The aim is to find the share of Zn replaced by Mg that brings the band gap of Zn5CdTe6 (Cm) to 2.108 eV within 0.050 eV, using r2SCAN calculations performed in GPAW 26.7.0. The available runs are restricted to the settings 0, 20, 60, 80 and 100 %.

At 100 %, the first run yields 2.590 eV. Because the initial run was made at the extreme setting and its value was too high, the search could continue in one direction only. At 60 % the value is 2.113 eV. The value is within the tolerance of the target, so the search stops here, after two runs in total.